### A screen of crystals that contain oxygen by elastic constant C13

The runs below search 8 crystals that contain oxygen for one whose elastic constant C13 is 57 GPa, allowing 3 GPa either way. Each run covers one candidate and uses revPBE in SIESTA. Previous calculations provide the volume per atom of each candidate. They are summarised in the table below.

\begin{tabular}{lrr}
\hline
candidate & structure & volume per atom (Å³) \\
\hline
CrWO6 & P4/mmm & 13.19 \\
ScAlAg2O4 & P-3m1 & 13.10 \\
SnCO4 & I-4 & 13.44 \\
Ba2TiPbO6 & P4/mmm & 15.07 \\
LiBiO3 & R-3 & 13.85 \\
ZrO2 & rutile & 13.24 \\
ReWO6 & P4/mmm & 13.85 \\
ScGaO3 & R32 & 11.30 \\
\hline
\end{tabular}

Among crystals that contain oxygen, earlier results suggest that the elastic constant C13 mostly falls as the volume per atom rises. The search uses this to choose the next candidate. For the first candidate, SnCO4, the calculation gives 37 GPa. Too low, so the next choice is ScAlAg2O4, whose volume per atom is smaller (13.10 Å³). The result is 62 GPa. A linear estimate from the last two results places the target near a volume per atom of 13.17 Å³. The closest remaining candidate is CrWO6, at 13.19 Å³. It gives 55 GPa. The search stops here, since this crystal is the one that was looked for.